Which of 9 crystals of space group P-4m2 that contain selenium has a Debye temperature of 143.7 K, within 6.0 K? To find out, the Debye temperature is calculated with SevenNet-0 in SevenNet for one candidate at a time. We begin from the mean nearest-neighbour distance of the candidates, taken from earlier calculations and given in the table that follows.

```
candidate	mean nearest-neighbour distance (Å)
Cd2TeSe	2.7494
ZrHf3Se8	2.7302
Zn2SeS	2.4041
GaIn2Cu3Se6	2.4764
MgCdSe2	2.6244
Mg2SeS	2.5105
Hg2SeS	2.6382
Al3CuAs2Se2	2.4538
Zr2HfTiSe8	2.7323
```

For crystals of space group P-4m2 that contain selenium, earlier results indicate that the Debye temperature is mostly lower where the mean nearest-neighbour distance is larger. The choice of candidates follows this trend. For Mg2SeS, the first candidate, the calculation yields 302.3 K. This is too high, so the next candidate should have a larger mean nearest-neighbour distance. We take Cd2TeSe, with a mean nearest-neighbour distance of 2.7494 Å, and obtain 140.7 K. This value lies within the tolerance of the target, so this crystal is the one we were looking for.